My question here is simple: what strain along [010] under uniaxial stress brings the uniaxial stress of KSn2BiO6 (Amm2) to 1.87 GPa, give or take 0.30 GPa? To find out, I ran PBE calculations in VASP 6.6.1. I could only run the calculations at -2, -1, +1 and +2 %, so the answer has to come from those settings.

The first calculation, at +2 %, comes out at 3.41 GPa. So far the value was too high. It is well established that more stretching needs more tensile stress, so the next setting to try was -1 %, and it gave -1.77 GPa.

Fitting a straight line to the last two runs points to about +1.1 %. The nearest setting, +1 %, gives 1.72 GPa. That is close enough to the target of 1.87 GPa, so the search ends after three runs.